At what share of O replaced by N does the maximum gap near the Fermi level of MgZnO2 (Cm) come to 1.08 eV (within 0.02 eV)? To find out, we ran PBE calculations in VASP. The available settings are 0, 5.56, 8.33 and 16.67 %, and no others can be run.

Our first run is at 5.56 %, with a result of 1.13 eV. The value is too high, but one run does not show the direction. We try 16.67 % next and get 0.85 eV. A straight line through the last two runs reaches the target at about 7.5 %. The nearest available setting is 8.33 %, which gives 1.08 eV. The target of 1.08 eV is met within the tolerance, and the search ends here.

The table below collects every run from this page, in the order they were made.

```
share replaced (%),max. gap near the Fermi level (eV)
5.56,1.13
16.67,0.85
8.33,1.08
```